I looked for the strain along [100] under uniaxial stress at which the minimum direct gap of ScAl2GaN4 (P4mm) hits 0.751 eV (tolerance 0.009 eV), using PBE in Quantum ESPRESSO. Runs are only available at -3, -2, -1 and 0 %.

I started at 0 % and got 0.809 eV.

The value from the first run, at the edge of the available settings, is too high. That leaves one direction only, and -1 % gives 0.756 eV. That meets the target of 0.751 eV within the tolerance, so no further runs are needed.